SevenNet-0 calculations in SevenNet are used to find the biaxial strain in the (0001) plane that gives CoCuPd (P-3m1) an in-plane stress of −5.22 GPa. A result within 0.50 GPa counts as a match. Only -1.5, -0.75, +0.75 and +1.5 % can be used as settings.

At +0.75 %, the first result is 2.12 GPa.

So far the result is too high. Since more stretching needs more tensile stress, the search moves to −1.5 %. The value there is −5.18 GPa.

This is within the tolerance of the target. The search ends.